This search varies the biaxial strain in the (110) plane for TiN (rock salt). The target is a mean nearest-neighbour distance of 2.135 Å, give or take 0.002 Å. The calculations use PBE in CP2K 2026.2. Runs are possible only at -1, 0, +1 and +2 %.

At −1 %, the first run yields 2.105 Å.

So far the result is too low. Since stretching a crystal usually moves its atoms apart, the next run uses +1 %. The result is 2.131 Å.

That step helped, but not enough. We go on to +2 %. There the value is 2.136 Å.

The result lies within the tolerance. No further runs are needed.